In this example we had 10 crystals of space group Imm2 and wanted to find one with a band gap of 1.8 eV, within 0.1 eV. We calculated the band gap with RPBE in VASP, one candidate at a time. We did not relax the structures in this step. They had already been relaxed with PBEsol.

Before starting, we collected the known mean atomic mass of each candidate in a table.

```
candidate   mean atomic mass (u)
HfTa3WC5                      97
ScAlGaN3                      31
NiPtMo                       117
Nb2P2SeS                      60
Hf3TaWC5                      96
SiGeSnPbO8                    46
Ta2AsP                       117
ZnSiO3                        28
Zn2HgSe3                      95
Al5As2P3                      38
```

Our choice was guided by earlier results for crystals of space group Imm2. In those, a higher mean atomic mass had mostly come with a smaller band gap.

We began with HfTa3WC5 and obtained a band gap of 0.0 eV. The result was below the target. We therefore picked ScAlGaN3, with a lower mean atomic mass of 31 u, and got 1.7 eV. This was the crystal we had been looking for, so the search stopped here.